We determine the share of Cd replaced by Mg for which the volume per atom of ZnCdO2 (P-4m2) comes to 14.564 Å³, within 0.100 Å³, by a sequence of calculations with MACE-MPA-0 in MACE. At settings other than 0, 33.3, 66.7 and 100 %, no runs could be done.

A first run is made at 33.3 %. It gives 13.759 Å³. As the value is too low and its dependence on the setting is not yet known, a second calculation is performed at 100 %. It yields 12.258 Å³.

The step was in the wrong direction. Going to the opposite side, at 0 %, gives 14.520 Å³. The result therefore agrees with the target of 14.564 Å³ within the tolerance, and no further run is needed.